### Finding a target maximum zone-centre phonon frequency without LO shift in crystals of space group P4/mmm

The task is to find, among 11 crystals of space group P4/mmm, a crystal with a maximum zone-centre phonon frequency without LO shift of 585 cm⁻¹, give or take 20 cm⁻¹. We compute the candidates one by one with PET-OMat-S in UPET. We already have the mean atomic mass for each crystal, listed below.

```
candidate,mean atomic mass (u)
Mn6PtOsN2,74.3
LaTi2BiO6,54.0
KLaZr2Se6,83.4
LaRu2BiO6,64.6
Zn2NiHg,97.5
Al7Cd,37.7
Pb2TeS,143.5
TiCrPb2O6,61.0
CoCuSn4,99.6
MnAl2Ag,54.2
Ga2Co,66.1
```

Earlier results show a trend for crystals of space group P4/mmm. A higher mean atomic mass usually comes with a lower maximum zone-centre phonon frequency without LO shift. We choose candidates with this in mind. We start with Zn2NiHg, which gives 206 cm⁻¹. The value is below the target. We move to a lower mean atomic mass and try LaTi2BiO6 (54.0 u), which gives 599 cm⁻¹. This is the crystal we wanted. We stop here.